### Matching the formation energy to a target across crystals that contain molybdenum

One of 9 crystals that contain molybdenum is wanted whose formation energy is -0.9714 eV/atom within 0.0400 eV/atom. The formation energy comes from PBE runs in SIESTA, one crystal per run.

The candidates and their volumes per atom, as obtained in earlier calculations:

```
candidate  structure  volume per atom (Å³)
NbMo            Cmmm                  16.9
TiMoN          I-4m2                  12.1
WMo             Ama2                  16.3
ScTi6Mo        P-6m2                  17.7
WMo2Si5Ge         Cm                  14.0
HfMo2N3           Cm                  10.8
IrMo         WC type                  15.0
TaMo          P4/nmm                  17.0
NbMo       CsCl type                  16.9
```

Among crystals that contain molybdenum, a larger volume per atom has mostly gone with a higher formation energy in earlier results, and the search uses this.

First run: NbMo (Cmmm), giving -0.0814 eV/atom. Since that is too high, TiMoN, with a smaller volume per atom of 12.1 Å³, is next. Result: -0.9701 eV/atom. This is the crystal that was looked for. Total: two runs.